## Search among crystals of space group Pm that contain oxygen for a crystal with the wanted shear modulus

The goal is a shear modulus of 21 GPa, with a tolerance of 4 GPa. We go through 14 crystals of space group Pm that contain oxygen one at a time and calculate the shear modulus with MACE-MPA-0 in MACE. Earlier calculations provide the following values of the formation energy for the candidates.

```
candidate     formation energy (eV/atom)
GdYH2O4                           -2.777
K2Y2S3O                           -2.092
MgCu7O8                           -0.824
SiGe2SnO8                         -1.977
HfSiGe2O8                         -2.441
Ce2LuYO6                          -3.558
La2LuAlO6                         -3.488
Hf2SiGeO8                         -2.890
CaZn3O4                           -1.888
Mg3ZnCd2O6                        -1.991
Zn2Al2GaInO8                      -2.220
Mg2ZnCuO4                         -1.872
ZnCdCu2O4                         -0.892
Ba2SrPb3O9                        -1.814
```

The search draws on earlier results for crystals of space group Pm that contain oxygen, which show that a higher formation energy mostly comes with a lower shear modulus. The first candidate is SiGe2SnO8, with a shear modulus of 127 GPa. To bring the result down toward the target, we choose a higher formation energy: MgCu7O8 with -0.824 eV/atom, giving 16 GPa. A straight line through the last two results puts the target at a formation energy of about -0.876 eV/atom. Of the remaining candidates, ZnCdCu2O4 comes nearest (-0.892 eV/atom) and gives 19 GPa. That identifies the crystal in question, which ends the search after three runs.